For Sr (fcc), we looked for the share of Sr replaced by Ca at which the Debye temperature was 131.21 K, give or take 4.00 K. We ran PET-OMAD-S in UPET at one setting after another. We could only run calculations at 0, 33.3, 66.7, 83.3 and 100 %, so we limited the search to these settings.

We began with a run at 33.3 %, which gave 153.00 K. Too high. One run did not tell us the direction, so we made a second one at 83.3 % and got 196.54 K. We drew a straight line through the last two results. It crossed the target at about 8 %, so we ran the nearest available setting, 0 %, and got 133.97 K. This met the target of 131.21 K within the tolerance, so we stopped.

To review the procedure, the table below shows every run in the order in which it was performed.

```
share replaced (%)  elastic Debye temperature (K)
33.3                                       153.00
83.3                                       196.54
0                                          133.97
```